The question here concerns N2O (Pnma): what pressure brings its band gap to 5.49 eV, give or take 0.02 eV? Calculations with PBEsol+D3(BJ), carried out in Quantum ESPRESSO, provide the answer. For this question we are restricted to runs at 0, 1, 2 and 4 GPa.

Starting at 1 GPa, we obtain 5.70 eV. This is too high, and a single run does not tell us which way to move, so a second run is made at 2 GPa. It gives 5.61 eV. From the last two points, a straight line hits the target at about 3.3 GPa. Running at 4 GPa, as close as the settings allow, yields 5.49 eV. The result is close enough to the target value of 5.49 eV to fall within the tolerance, and the search is complete after three runs.